The strain along the line at right angles to a shortest lattice vector under uniaxial stress is varied until the band gap of W2Se3S (single layer) lies within 0.006 eV of 1.657 eV. The band gap is obtained with r2SCAN in VASP. Only the settings -0.8, 0, +0.8 and +1.6 % are available for calculation.

Starting at −0.8 %, the result is 1.735 eV.

At the starting setting, which lies at one end of the range, the value came out too high. All remaining candidates lie on one side of this setting. Of these, +0.8 % was run next. Its result is 1.654 eV.

This is within the tolerance. The search is complete.